**Selecting from crystals of four elements by effective hole mass**

Among 10 crystals of four elements, we seek one with an effective hole mass of 1.023 mₑ ± 0.070 mₑ, computing candidates in turn with LAK using VASP. Structures were relaxed beforehand with PBE.

Each candidate's minimum direct gap, taken from earlier calculations, is listed in the table.

\begin{tabular}{lr}
\hline
candidate & minimum direct gap (eV) \\
\hline
ZrTi2GeO8 (Imm2) & 2.12 \\
Cd5Hg3SeS7 (R3m) & 0.34 \\
LaScAl2O6 (R32) & 4.43 \\
LiAlSn2O6 (Pmm2) & 1.26 \\
TaPb2BiS6 (C2/m) & 1.12 \\
Al2GaSb2As (P3m1) & 0.71 \\
Be2CdHgTe4 (P3m1) & 1.20 \\
MgZn2SeS2 (P3m1) & 2.65 \\
LiYTeO (P3m1) & 1.02 \\
LaLu2YO6 (R32) & 4.78 \\
\hline
\end{tabular}

Earlier results show that crystals of four elements with a larger minimum direct gap mostly have a larger effective hole mass. The selection follows this trend. Be2CdHgTe4 is tried first, with an effective hole mass of 0.293 mₑ. To raise the result, the next candidate has a larger minimum direct gap: MgZn2SeS2 at 2.65 eV, yielding 0.443 mₑ. This is too low, so a crystal with a larger minimum direct gap follows: LaScAl2O6 (4.43 eV), giving 1.058 mₑ. This is the crystal sought, found after three runs.